The search looked for a bulk modulus of 292.4 GPa, within 9.0 GPa, among 9 crystals of space group P-62m. Each candidate was calculated in turn in the unnamed plane-wave code at the PBE level.

The formation energy of each candidate, known from earlier calculations, was as follows.

| candidate | formation energy (eV/atom) |
|---|---|
| Zr12MnNiTe4 | −0.556 |
| LaInAu | −0.767 |
| LaMgGa | −0.488 |
| PdPtSi | −0.712 |
| Mg6Si2B | 0.039 |
| CaZrAg2Pb2 | −0.190 |
| ZrHf5N6 | −1.644 |
| Ni6Sn2C | 0.051 |
| TaNb5N6 | −1.137 |

In earlier results for crystals of space group P-62m, those with a higher formation energy tended to have a lower bulk modulus. Candidates were chosen with this in mind. The calculation for Mg6Si2B, the starting candidate, gave 62.5 GPa. The value lay below the target, so TaNb5N6, with a lower formation energy (−1.137 eV/atom), followed. It gave 317.2 GPa. To bring the value down, LaInAu was calculated next, its formation energy being −0.767 eV/atom and thus higher. The result was 70.0 GPa. After three runs, the search ended without a match. The results so far and the rule that guided the search placed the formation energy of the wanted crystal between −1.137 eV/atom and −0.767 eV/atom, but none of the untried candidates fell in that range. The closest result was that of TaNb5N6, at 317.2 GPa.